# Finding a target mean nearest-neighbour distance among crystals that contain indium

Calculations with MACE-MPA-0 in MACE 0.3.16, one candidate at a time, should find which of 10 crystals that contain indium has a mean nearest-neighbour distance of 2.536 Å within 0.020 Å.

The following table shows the mean atomic mass, known in advance for every candidate.

\begin{tabular}{lrr}
\hline
candidate & structure & mean atomic mass (u) \\
\hline
RbInS2 & P6\_3/mmc & 66 \\
Mn2InAu & P4/mmm & 105 \\
InAgAu2 & F-43m & 154 \\
MnInNi2 & Heusler & 72 \\
InHO2 & Pmn2\_1 & 37 \\
InSbS4 & Cmmm & 61 \\
AlInS3 & R-3c & 48 \\
Zr2InCuAu & Cmmm & 112 \\
Sc3InN4 & P4/mmm & 38 \\
InCuPt2 & P4/mmm & 142 \\
\hline
\end{tabular}

Earlier results for crystals that contain indium show that those with a higher mean atomic mass mostly have a larger mean nearest-neighbour distance, and this guides the choice of the next candidate.

Starting with RbInS2, we find a mean nearest-neighbour distance of 2.851 Å. This is too high, so the next candidate has a lower mean atomic mass: InHO2, with 37 u. It gives 1.448 Å. A linear estimate gives a mean atomic mass of about 59 u. InSbS4 comes nearest among the remaining candidates, with 61 u, and its result is 2.531 Å. With this result, the search has found the crystal it needs.